### Finding the biaxial strain in the (001) plane that gives Zr2HfTiSi4 (Pm) the wanted volume per atom

We look for the biaxial strain in the (001) plane that gives Zr2HfTiSi4 (Pm) a volume per atom of 16.773 Å³, within 0.050 Å³. Each run is a PBE calculation in VASP 6.6.1. The available settings are -3, -2, -1 and 0 %. No other values can be used.

At 0 %, the first run gives 16.930 Å³.

The current value is too high. Because stretching a crystal usually gives it more volume, the next setting is -1 %. This run gives 16.681 Å³.

The search ends without a match. The results for -1 % and 0 % enclose 16.773 Å³, but both miss the tolerance. We report -1 %, which gives 16.681 Å³. A straight line between the two points gives roughly -0.6 %.